**Finding a crystal with the right formation energy among crystals that contain tantalum**

Here there are 14 crystals that contain tantalum, and the goal is the one whose formation energy comes to -2.7172 eV/atom, within 0.1000 eV/atom. Each candidate is calculated separately with WC, using GPAW.

The earlier calculations give us the mean nearest-neighbour distance of every candidate, as the table shows:

```
candidate    structure  mean nearest-neighbour distance (Å)
Li2TaNbO6           R3                                1.930
TaWSi2Ge2         Cmmm                                2.671
Ta2WB6            R-3m                                1.961
TaNbC2          P4/mmm                                2.220
Ti2TaC3          P-3m1                                2.172
TaNbW2            Pmmm                                2.778
HfTaB2          P4/mmm                                2.336
CaTaNO2           P4mm                                2.031
TaWMo2As4        P-6m2                                2.471
TiTaAl2         I4/mmm                                2.805
TaB2            P6/mmm                                1.998
TaNb              R-3m                                2.827
TaSn       zinc blende                                2.701
Ta2NbCN2         P-6m2                                2.217
```

Among earlier results for crystals that contain tantalum, those with a larger mean nearest-neighbour distance mostly have a higher formation energy, so that is what guides the choice here. The first calculation is for Ta2NbCN2, and the result is -1.0000 eV/atom. The value lies above the target. A crystal with a smaller mean nearest-neighbour distance should help, so Li2TaNbO6 (1.930 Å) is next, giving -2.6965 eV/atom. So the search stops here, since this crystal is the one we were after, found after two runs.